Here the question is which of 13 crystals that contain yttrium reaches a band gap of 1.861 eV within 0.200 eV, answered by calculating one candidate at a time with r2SCAN in the unnamed code. From earlier calculations, the mean nearest-neighbour distance is already known for every candidate. These values are collected below.

```json
[
  {"candidate": "LuYSc2O6", "structure": "P4/mmm", "mean nearest-neighbour distance (Å)": 2.149},
  {"candidate": "YHfN2", "structure": "R-3m", "mean nearest-neighbour distance (Å)": 2.307},
  {"candidate": "Y2Sc3In3N8", "structure": "Cmm2", "mean nearest-neighbour distance (Å)": 2.273},
  {"candidate": "CaYMg4", "structure": "F-43m", "mean nearest-neighbour distance (Å)": 3.221},
  {"candidate": "YGa2N3", "structure": "Immm", "mean nearest-neighbour distance (Å)": 2.125},
  {"candidate": "Y3Zn2Cu", "structure": "P4/mmm", "mean nearest-neighbour distance (Å)": 3.041},
  {"candidate": "YSc2N3", "structure": "I4/mmm", "mean nearest-neighbour distance (Å)": 2.222},
  {"candidate": "YAlO3", "structure": "Pnma", "mean nearest-neighbour distance (Å)": 1.972},
  {"candidate": "YAl3", "structure": "P6_3/mmc", "mean nearest-neighbour distance (Å)": 2.828},
  {"candidate": "GdYSc2O6", "structure": "Pmn2_1", "mean nearest-neighbour distance (Å)": 2.121},
  {"candidate": "Y4AlGaN6", "structure": "Cm", "mean nearest-neighbour distance (Å)": 2.059},
  {"candidate": "Y2Si2O7", "structure": "P2_1/m", "mean nearest-neighbour distance (Å)": 1.725},
  {"candidate": "Y2CN2O2", "structure": "P-3m1", "mean nearest-neighbour distance (Å)": 1.797}
]
```

Among crystals that contain yttrium, a larger mean nearest-neighbour distance has mostly gone with a smaller band gap in earlier results, and the choice of candidates follows this trend. For Y2CN2O2, the first candidate, the result is 4.372 eV. Too high. A crystal with a larger mean nearest-neighbour distance is chosen, Y2Sc3In3N8 (2.273 Å), and gives 1.789 eV. Hence this crystal is the one being looked for, and no further candidates need to be examined.